The task is to find the biaxial strain in the (11-20) plane that gives CdZnS2 (P3m1) a band gap of 0.95 eV, to within 0.02 eV. The band gap is calculated with PBEsol+D3 in GPAW 26.7.0. The crystal structures had been relaxed beforehand with a different method, PBEsol. Runs are possible at 0, +1.5, +3 and +4.5 % and at no other setting.

The search starts at 0 %, where the value is 1.27 eV. The opening run sat at one end of the range of settings. Its value is too high. This leaves only the settings on one side. The search continues with +1.5 %, which yields 1.12 eV. A straight line through the last two runs reaches the target at about +3.2 %. The nearest available setting is +3 %, and it gives 0.96 eV. This lies within the tolerance. The search ends here.